### Finding the share of Se replaced by S that gives SbSeI (Pnma) a chosen lattice parameter a

The task here is to find the share of Se replaced by S that brings the lattice parameter a of SbSeI (Pnma) to 8.50 Å, with a tolerance of 0.01 Å. The answer comes from calculations with PET-OMat-S+D3(BJ) using UPET 0.3.1. Calculations are available only at the following settings: 0, 25, 50, 75 and 100 %.

At 50 %, the first calculation gives 8.54 Å. This lies above the target. To learn which way the value moves, we add a run at 0 %, and it gives 8.63 Å. A straight line through the last two runs reaches the target at about 72 %. The nearest available setting is 75 %, which gives 8.49 Å. That is close enough to 8.50 Å, and the search stops after three runs.